Goal: find the biaxial strain in the (11-20) plane that brings the mean nearest-neighbour distance of YRu3Si2 (P6/mmm) to 2.5185 Å, give or take 0.0020 Å. Method: LDA, code: SIESTA. Runs are possible only at -1.5, -1, -0.5 and 0 %.

At 0 % the result is 2.5223 Å.

The current result is too high. It helps to recall that stretching a crystal usually moves its atoms apart. Following that, we moved to −0.5 %, with a result of 2.5125 Å. Between the neighbouring settings −0.5 % and 0 % the result passes through 2.5185 Å, but neither run lands within the tolerance. The nearest is 0 % with 2.5223 Å. A straight line between the two results puts the crossing at about −0.19 %. No setting is found.